For NiTe (NiAs type), we ask which biaxial strain in the (0001) plane gives a maximum zone-centre phonon frequency without LO shift of 217 cm⁻¹, with a tolerance of 1 cm⁻¹, and answer it with PBEsol runs in GPAW 26.7.0. Runs can be performed at -0.5, 0, +0.5 and +1 %, but not at any intermediate setting.

A first run at +1 % gives 227 cm⁻¹. A value that is too high at an end setting leaves only one direction open. Moving that way, we try +0.5 % next and find 223 cm⁻¹. Not far enough yet. Continuing to -0.5 % gives 216 cm⁻¹. This is within the tolerance, so the search ends here after three runs.